**A target ionisation energy among films that contain vanadium**

Among 12 films that contain vanadium, I look for one with an ionisation energy of 4.66 eV, allowing 0.10 eV either way. Each candidate is calculated separately with PBE in VASP 6.6.1.

For each candidate, the mean nearest-neighbour distance is known from earlier calculations and is given here.

```
candidate     crystal structure   film  mean nearest-neighbour distance (Å)
LuYV2O8(100)              I-4m2  3.6 Å                                1.812
GdVO4(110)             I4_1/amd  5.1 Å                                1.817
VCoSi(110)         half-Heusler  9.6 Å                                2.285
VAlO4(100)                I-4m2  5.5 Å                                1.773
VAlC2(11-20)               P3m1  8.5 Å                                1.894
TiVO4(010)                 Cmmm  6.6 Å                                1.849
BiVO4(110)             I4_1/amd  7.8 Å                                1.833
HfVO4(010)                   Pc  9.9 Å                                1.870
CaV2O6(010)                C2/m  7.3 Å                                1.764
VCrO4(110)               I4_1md  9.1 Å                                1.802
VMnO4(001)               P2_1/c  7.3 Å                                1.799
NbVO4(100)                I-4m2  3.9 Å                                1.896
```

I choose the next candidate using a trend from earlier results: in films that contain vanadium, a larger mean nearest-neighbour distance mostly comes with a lower ionisation energy.

The first candidate is VCoSi(110). Its ionisation energy comes out as 4.43 eV.

The result lies below the target. Next I take NbVO4(100), with a smaller mean nearest-neighbour distance of 1.896 Å, and obtain 4.71 eV.

So this is the crystal the search was after, and I stop here.